## Screening crystals of space group Cmmm for a target formation energy

Goal: find which of 11 crystals of space group Cmmm has a formation energy of -2.9751 eV/atom, within 0.1000 eV/atom. We calculate the formation energy one candidate at a time with PBEsol in GPAW 26.7.0. Earlier calculations give the mean nearest-neighbour distance for each candidate, listed in the table below.

| candidate | mean nearest-neighbour distance (Å) |
|---|---|
| HfNbO4 | 2.0442 |
| NaLiTa2S6 | 2.4870 |
| MnCo | 2.4097 |
| Ta2O5 | 1.9372 |
| AgMo | 2.6335 |
| Co2NiRu | 2.5094 |
| TaAlSe2O2 | 2.1502 |
| ZrSiO4 | 1.8570 |
| KAl2TlH8 | 1.8926 |
| TiPbO4 | 1.9974 |
| NbMoS4 | 2.3809 |

Within crystals of space group Cmmm, earlier results show that a larger mean nearest-neighbour distance mostly means a higher formation energy. The search relies on this rule for these crystals only. We begin the search at Co2NiRu, which yields 0.1386 eV/atom. Too high. We pick ZrSiO4 with a smaller mean nearest-neighbour distance of 1.8570 Å and obtain -2.9261 eV/atom. That settles it. This crystal is the one sought, found after two runs.